One at a time, 11 crystals that contain beryllium are calculated with r2SCAN in VASP 6.6.1 until one gives a volume per atom of 21.557 Å³ within 0.500 Å³. The table below lists the known mean atomic mass of every candidate.

```
candidate          mean atomic mass (u)
K4BeAsP (R3m)                     38.76
BeCdSnPbAs4 (I-4)                 93.38
ZnBeO2 (I-42d)                    26.60
BeS (P4_2/mnm)                    20.54
Zn3BeSe4 (P-43m)                  65.13
BeSe (rock salt)                  43.99
LiBeSb (P6_3mc)                   45.90
Sc2BeP2S (P-6m2)                  32.16
Be3CdSe4 (P-43m)                  56.92
Ba2BeN2 (I4/mmm)                  62.34
LiBeP (P4/nmm)                    15.64
```

The choice of candidates relies on a trend from earlier results for crystals that contain beryllium: a higher mean atomic mass mostly goes with a larger volume per atom. We begin with LiBeP, obtaining 13.005 Å³. Next is LiBeSb, whose mean atomic mass of 45.90 u is higher. Its result is 17.015 Å³. Since the value is too low, Ba2BeN2 is tried next, having a higher mean atomic mass of 62.34 u. It yields 20.420 Å³. From a straight line through the two latest points, the target lies near a mean atomic mass of 67.83 u. We calculate Zn3BeSe4, at 65.13 u, and obtain 21.277 Å³. This crystal is the one sought, and the search ends after four runs.